Target: a mean nearest-neighbour distance of 1.7037 Å for TiSiN2O (Cc), within 0.0010 Å. The setting varied is biaxial strain in the (001) plane, and each run is carried out with PBEsol in the unnamed code. The permitted settings are fixed at -1.2, 0, +1.2 and +2.4 %, and no other values can be requested.

We start at 0 %, which gives 1.7095 Å.

At this point the result is too high. It is known that stretching a crystal usually moves its atoms apart, so the search moves to -1.2 %, obtaining 1.7038 Å.

That is within the tolerance of the target value, and no further runs are needed.